Which of 15 crystals of space group Cm has a formation energy of -0.179 eV/atom, within 0.030 eV/atom? Candidates were calculated one at a time using PBE+D3 in CP2K.

Values of mean nearest-neighbour distance for all candidates, taken from previous calculations, were as follows.

```
candidate	mean nearest-neighbour distance (Å)
LiGaSeS	2.307
Al4As3P	2.420
Zn3CdHg2S6	2.400
BiSb3Te6	3.070
Bi4TeSe2S3	2.867
Zn3CdHg2O6	2.063
GeSn3C2	2.298
Zn3CdHg2Se6	2.521
Bi3SbTe3S3	2.856
BiSb3Te5Se	3.038
MgZnSe2	2.494
Al3InSb2AsP	2.507
Zn3CdHg2Te6	2.710
Al2InAs2P	2.444
MgCd5O6	2.150
```

The candidates were ordered using a trend found in earlier results for crystals of space group Cm: those with a larger mean nearest-neighbour distance mostly had a higher formation energy. Zn3CdHg2O6 was calculated first. Its formation energy came out at -0.928 eV/atom. Too low. The next candidate, Zn3CdHg2Se6, had a larger mean nearest-neighbour distance (2.521 Å) and gave -0.483 eV/atom. The last two results, joined by a straight line, indicated a mean nearest-neighbour distance of roughly 2.834 Å. The next candidate was Bi3SbTe3S3 (2.856 Å), giving -0.256 eV/atom. A straight-line estimate through the two latest results pointed to a mean nearest-neighbour distance near 2.970 Å. Among the candidates left, BiSb3Te5Se (3.038 Å) was closest. Its result was -0.190 eV/atom. This crystal fulfilled the target, -0.179 eV/atom, and the search ended after four runs.